**Determination of the shear strain between [11-20] and [0001] required for a given minimum direct gap of CdS (wurtzite)**

This section determines, by calculation with HSE06@PBE in GPAW 26.7.0, the shear strain between [11-20] and [0001] that gives CdS (wurtzite) a minimum direct gap of 1.911 eV to within 0.005 eV. The geometries on which these values rest were obtained by relaxation with PBE. At settings other than 0, +2.25, +4.5 and +6.75 %, no runs could be done.

At 0 %, the first calculation yields 1.974 eV. The value from the first run is too high, and that run used the extreme setting. Accordingly, the search continues on the one remaining side with +4.5 %, which gives 1.909 eV. The deviation from the target is now within the tolerance, and the search is concluded. Interpolation between the runs places a value of exactly 1.911 eV at about +4.36 %.